**Tuning the volume per atom of Ta (bcc) by biaxial strain in the (001) plane**

This section determines, by calculation with PBE in VASP, the biaxial strain in the (001) plane that gives Ta (bcc) a volume per atom of 18.48 Å³ to within 0.02 Å³. At settings other than -1.5, -0.75, 0, +0.75 and +1.5 %, no runs could be done.

The first run, at 0 %, gives 18.29 Å³. The current result is too low, and stretching a crystal usually gives it more volume. This fixes the side on which the next setting is chosen. At +0.75 % the calculation gives 18.39 Å³. A linear estimate from the last two results places the target near +1.42 %. The run is made at +1.5 %, the closest available setting, and yields 18.49 Å³. The result 18.49 Å³ at +1.5 % lies within the tolerance. The search ends after three runs.